## Identifying a crystal with a required maximum atomic spin moment among crystals that contain sodium

We sought, among 13 crystals that contain sodium, a crystal with a maximum atomic spin moment of 3.822 μB, within 0.100 μB. The maximum atomic spin moment was calculated for one candidate at a time with r2SCAN in the unnamed plane-wave code.

The following table lists, for each candidate, the mean nearest-neighbour distance established in earlier calculations.

```
candidate             mean nearest-neighbour distance (Å)
Na4AlGaNi2F14 (C2/m)                               1.9543
Cs4NaLiCo2F12 (R3m)                                2.1862
NaFeBr4 (P4/mmm)                                   2.7433
NaFeO2 (C2/m)                                      2.1208
Na3CrI6 (P-31c)                                    2.8959
Ba2NaOsO6 (Fm-3m)                                  2.1288
Na6MnCl8 (Fm-3m)                                   2.6821
NaNdO2 (I4_1/amd)                                  2.3825
Na2Cu2TeO6 (C2/m)                                  2.0082
Na2AlNiF7 (Imma)                                   1.9287
NaCr2S4 (P2/m)                                     2.4529
Cs2NaMoF6 (Fm-3m)                                  2.3081
Na2MnN2 (P-3m1)                                    2.1374
```

Among crystals that contain sodium, a larger mean nearest-neighbour distance has in earlier results mostly gone with a larger maximum atomic spin moment. The selection of candidates was guided accordingly. The calculation for Na4AlGaNi2F14, the first candidate, gives 1.720 μB. The value lies below the target. The next candidate, NaCr2S4, has a larger mean nearest-neighbour distance of 2.4529 Å and yields 2.645 μB. As the result falls short of the target, we turned to NaFeBr4, whose mean nearest-neighbour distance is larger (2.7433 Å). The calculated value is 3.774 μB. This crystal is therefore the one sought, and the search ends here.